At which biaxial strain in its plane does the work function of ReMoS4 (single layer) come to 4.408 eV, within 0.005 eV? Calculations with WC in GPAW answer this. The data set covers 0, +1, +2 and +3 % and no intermediate settings.

Starting at +1 % gives a value of 4.490 eV. At this point the value is too high. To find out which way to go, a run at +2 % is added, and it gives 4.458 eV. A linear estimate from the previous two runs gives about +3.6 %. Next comes +3 %, the nearest available setting, with 4.410 eV. That result is close enough to 4.408 eV, and the search stops after three runs.